To find which of 13 crystals of three elements has a maximum zone-centre phonon frequency without LO shift of 388.7 cm⁻¹, within 10.0 cm⁻¹, we run PBE calculations in GPAW 26.7.0 on one candidate at a time. Each candidate's mean nearest-neighbour distance is known from earlier calculations and is shown below.

| candidate | structure | mean nearest-neighbour distance (Å) |
|---|---|---|
| LiPSe2 | C2/m | 2.4088 |
| GaAgTe2 | I-42d | 2.7072 |
| CdCuF3 | P2/m | 1.9757 |
| Li2GaRh | F-43m | 2.6045 |
| AgInTe2 | I-42d | 2.8156 |
| CaCuF3 | P2/m | 1.9885 |
| VAlB4 | Pmmm | 1.9284 |
| BaAlGe | P-6m2 | 2.9002 |
| PtMoSi | half-Heusler | 2.5646 |
| In4As3P | Pmm2 | 2.6280 |
| In3SbAs2 | P3m1 | 2.6996 |
| Ni2HgSi | P4/mmm | 2.5027 |
| CaPd2Si2 | I4/mmm | 2.5934 |

In earlier results for crystals of three elements, the maximum zone-centre phonon frequency without LO shift mostly falls as the mean nearest-neighbour distance rises, so a larger mean nearest-neighbour distance points to a lower maximum zone-centre phonon frequency without LO shift. This guides our choice. Candidate one is In4As3P, and its maximum zone-centre phonon frequency without LO shift is 290.5 cm⁻¹. Too low. We pick a crystal with a smaller mean nearest-neighbour distance, Ni2HgSi (2.5027 Å), and get 312.6 cm⁻¹. Draw a straight line through the last two results: it reaches the target at a mean nearest-neighbour distance of about 2.0712 Å. Among those left, CaCuF3 with 1.9885 Å is nearest. Its result is 534.8 cm⁻¹. The last two results give a linear estimate of about 2.3266 Å for the mean nearest-neighbour distance. Of the remaining crystals, LiPSe2, at 2.4088 Å, is nearest, and it gives 385.1 cm⁻¹. So this is the crystal we wanted, found after four runs.